Here the biaxial strain in the (001) plane is varied until the calculated mean nearest-neighbour distance of K2S3 (Cmc2_1) lies within 0.0010 Å of 2.4969 Å. All runs use r2SCAN+D3(BJ)-ATM in the unnamed code. No runs can be made between the listed settings, which are -3, -1.5, 0, +1.5 and +3 %.

The initial run is made at 0 % and returns 2.5097 Å.

The latest result is too high. The next setting is taken from the side indicated by the fact that stretching a crystal usually moves its atoms apart, so the search proceeds to -3 %, where the value is 2.4968 Å. This meets the target within the allowed tolerance, and the search ends with two runs in total.